## Picking a crystal by mean nearest-neighbour distance among crystals that contain copper

Among 14 crystals that contain copper, I looked for one with a mean nearest-neighbour distance of 2.332 Å, give or take 0.010 Å. Each candidate was calculated separately with LDA in GPAW. The mean atomic mass is already known for every candidate:

```
candidate,mean atomic mass (u)
ScGaCu2S4 (I-42m),46
CuAgSn (I4/mmm),97
CuMo (WC type),80
Cu2AuPdSn2 (I4mm),111
AlCdCuHgSe4 (I-4),90
InCu3 (P-3m1),76
Cu2Cl3 (R-3c),47
CuSnO2 (I4mm),54
GaCuTe2 (I-42d),97
CoCuAuSn (P3m1),110
AlCuRh2 (P4/mmm),74
ZnCu2SiSe4 (I-42m),67
Cu5AgSn2 (Pm),83
Mg2Cu3Au (R-3m),73
```

The earlier results for crystals that contain copper point to a trend: a higher mean atomic mass mostly goes along with a larger mean nearest-neighbour distance. That's what guides the choice here.

I started with InCu3, which gives 2.530 Å. That's too high, so next is a crystal with a lower mean atomic mass: CuSnO2, at 54 u. It gives 2.019 Å. Going by a straight line through the last two results, the target sits at roughly 67 u in mean atomic mass. Next is ZnCu2SiSe4 (67 u), the closest match left, at 2.331 Å. It's within the tolerance, so this is the one. Total: three runs.